Finding the strain along [010] under uniaxial stress at which Sr5Sb3O12 (P-1) reaches a target mean nearest-neighbour distance

Target: a mean nearest-neighbour distance of 2.1433 Å ± 0.0005 Å for Sr5Sb3O12 (P-1). Runs with MACE-MPA-0 in MACE 0.3.16 vary the strain along [010] under uniaxial stress until the target is met. Runs are possible only at -1.6, -0.8, 0, +0.8 and +1.6 %.

The first try uses 0 % and yields 2.1411 Å.
The current result is too low. It is known that stretching a crystal usually moves its atoms apart. This points to +0.8 %, which gives 2.1436 Å.
That is within the tolerance. The search ends after two runs.